We sought the pressure at which the volume per atom of Y (hcp) reaches 33.01 Å³ to within 0.30 Å³, using PBE calculations in the unnamed code. Runs are available at -1, 0, 0.9, 2.1, 9, 15 and 22.5 GPa and at no other settings.

The first calculation, at −1 GPa, gave 33.71 Å³. The current result was too high, and given that pressure lowers the volume per atom, the appropriate next setting was 0.9 GPa. This run returned 32.17 Å³. The last two results, joined by a straight line, point to about −0.14 GPa. A calculation at the nearest available setting, 0 GPa, gave 32.86 Å³. With this value inside the tolerance, the search was concluded.